**Screening crystals of three elements by band gap**

Calculations in VASP 6.6.1 with r2SCAN0 give the band gap of one candidate at a time. The search covers 8 crystals of three elements. The target is 5.12 eV, within 0.10 eV. Each crystal structure was first relaxed with r2SCAN+rVV10, then used in these calculations.

We already have the mean atomic mass for all candidates:

```
candidate	mean atomic mass (u)
GeSnSe2 (P2_1/m)	87
SnSb2Te4 (C2/m)	125
Mo4TeS7 (R3m)	61
W4TeS7 (R3m)	91
LaFeO3 (P4mm)	49
ScFeO3 (P4mm)	30
GeSnSe2 (P2_1/c)	87
BiFeO3 (P4mm)	63
```

Among crystals of three elements, a higher mean atomic mass mostly goes with a smaller band gap. Earlier results show this. We use it to pick the next candidate.

Candidate one is GeSnSe2 (P2_1/m). Its calculated band gap is 1.70 eV. That is too low. So a crystal with a lower mean atomic mass comes next: ScFeO3, whose mean atomic mass is 30 u. It gives 5.16 eV. It meets the tolerance. This crystal is the answer, found after two runs.